For K2BrCl (R-3m), at which biaxial strain in the (0001) plane does the volume per atom come to 34.164 Å³ within 0.030 Å³? This is settled by AM05 calculations in SIESTA. We can run at -0.5, 0, +0.5 and +1 % and at no other settings.

At 0 % the calculation returns 34.369 Å³. Current result too high. Physically, stretching a crystal usually gives it more volume. That points towards -0.5 %, which returns 34.185 Å³. That is near enough to 34.164 Å³. Search finished after two runs.